The question was which of 9 crystals of space group R3m comes to an elastic constant C11 of 68 GPa, within 3 GPa. I calculated the elastic constant C11 one candidate at a time with MACE-MPA-0 in MACE. Earlier calculations give the mean nearest-neighbour distance for every candidate, and I have collected these in the following table.

| candidate | mean nearest-neighbour distance (Å) |
|---|---|
| NbSi4Ge4C | 2.2583 |
| BaHfN2 | 2.1623 |
| InB6Sb5P2 | 2.2127 |
| Al4Sb2AsP | 2.5054 |
| Ga2CdO4 | 1.9706 |
| ScBAsP | 2.1317 |
| Mg5Te4Se | 2.7441 |
| GaSbAsP | 2.5215 |
| BaZrO2 | 2.1940 |

Since earlier results for crystals of space group R3m show that a larger mean nearest-neighbour distance mostly comes with a lower elastic constant C11, I let this guide the choice.

1. My first choice was Ga2CdO4, and its elastic constant C11 turned out to be 204 GPa.
2. Since the result was above the target, I moved to Mg5Te4Se, with a larger mean nearest-neighbour distance of 2.7441 Å, and got 60 GPa.
3. To bring the value up, the next candidate needed a smaller mean nearest-neighbour distance, so I took GaSbAsP (2.5215 Å), which gave 69 GPa.

This is therefore the crystal the search was meant to find, reached after three runs.